I search 13 crystals that contain zinc for a mean nearest-neighbour distance of 1.81 Å ± 0.03 Å, calculating one candidate after another with r2SCAN+rVV10 in the unnamed plane-wave code.

The mean atomic mass is already known for each candidate, as listed below.

```
candidate,mean atomic mass (u)
ScZnCu (Cmcm),58
ZnAlInO4 (Imma),39
ZnS (Cmcm),49
CaZnSi2O6 (C2/c),26
Mg2Zn3CdSe5S (P3m1),65
MgZn2CdO4 (Amm2),41
ZnSnTe2 (P-6m2),110
Zn2GeSnO6 (R3),42
ZnInAsTe (R3m),96
MgZnCd2O4 (Amm2),47
ZnGeN2 (P-6m2),42
HfZnO3 (R-3),58
ZnBe3Te3S (R3m),63
```

For crystals that contain zinc, earlier results show mean atomic mass and mean nearest-neighbour distance mostly rising together: a higher mean atomic mass usually means a larger mean nearest-neighbour distance. I pick candidates accordingly. First, ScZnCu: 2.59 Å. Above the target, so the next candidate should have a lower mean atomic mass. CaZnSi2O6, at 26 u, gives 1.73 Å. A linear estimate places the target at about 29 u in mean atomic mass. Among the remaining crystals, ZnAlInO4 (39 u) is nearest. Its result is 1.97 Å. Outcome: no match. By my results and the rule guiding the search, the wanted mean atomic mass lies between 26 u and 39 u. None of the candidates I have not yet tried falls inside those bounds. The closest was CaZnSi2O6, at 1.73 Å.